Goal of this search: a volume per atom of 15.84 Å³ for Zn5TeC2 (P-62m), with a tolerance of 0.04 Å³. The setting varied is biaxial strain in the (0001) plane. Calculations use MACE-MPA-0+D3(BJ) in MACE. For this search, the available settings are -3, -2, -1 and 0 %. Values in between cannot be calculated.

Run one is at 0 %. It yields 16.72 Å³. Our value is too high. Because stretching a crystal usually gives it more volume, the search moves toward −1 %. That run gives 16.42 Å³. The linear estimate from the last two runs is −2.9 %. Nearest to that is −3 %, which gives 15.85 Å³. This is within the tolerance. The search ends.